Among 13 crystals that contain indium, we look for one whose minimum direct gap is 4.376 eV, to within 0.070 eV. Each candidate is calculated in turn with r2SCAN, using VASP. Before these calculations were made, the structures were relaxed with PBEsol, a different method. What we know in advance is the mean atomic mass of each candidate, shown in the table below.

| candidate | structure | mean atomic mass (u) |
|---|---|---|
| ScAl2InN4 | R3m | 33.72 |
| Sc4AlInN6 | C2/m | 33.81 |
| GaInCu2O4 | R-3m | 46.95 |
| AlInCu2O4 | P2/m | 41.61 |
| In6AsP5 | C222 | 76.56 |
| AlInO3 | P6_3/mmc | 37.96 |
| ScAl2InN4 | R-3m | 33.72 |
| Sc3AlInN5 | Cm | 34.67 |
| ScAl2InN4 | P2/m | 33.72 |
| AlGa2InP4 | Cm | 50.64 |
| ScInN2 | R3m | 46.95 |
| GaIn3O6 | R3 | 51.02 |
| Al7InN8 | P4/mmm | 25.98 |

Earlier results for crystals that contain indium show that those with a higher mean atomic mass mostly have a smaller minimum direct gap. This guides the choice of the next candidate. Starting with ScAl2InN4 (P2/m), we find a minimum direct gap of 2.373 eV. To bring the value up, we move to a lower mean atomic mass and take Al7InN8, at 25.98 u. The calculation gives 4.383 eV. Since the result is within the tolerance, the search has found its crystal.